## Biaxial strain in the (0001) plane required for a target volume per atom in SrRu2O6 (P-31m)

The question here is at which biaxial strain in the (0001) plane the volume per atom of SrRu2O6 (P-31m) reaches 13.497 Å³, within 0.020 Å³. Calculations with r2SCAN in VASP are used to answer it. Runs are possible at -4.5, -3, -1.5 and 0 % and at no other setting.

The first run, at 0 %, gives 13.638 Å³.
So far the result is too high. It is known that stretching a crystal usually gives it more volume, and this points to -3 % as the next setting. That run gives 13.432 Å³.
The straight line through the last two points crosses the target at about -2.1 %. Running at -1.5 %, the closest available setting, gives 13.541 Å³.
No available setting meets the tolerance. The target of 13.497 Å³ lies between the results for the neighbouring settings -3 % and -1.5 %, but neither result is close enough. The nearer one is -1.5 %, at 13.541 Å³. A straight line between the two results reaches 13.497 Å³ at about -2.1 %.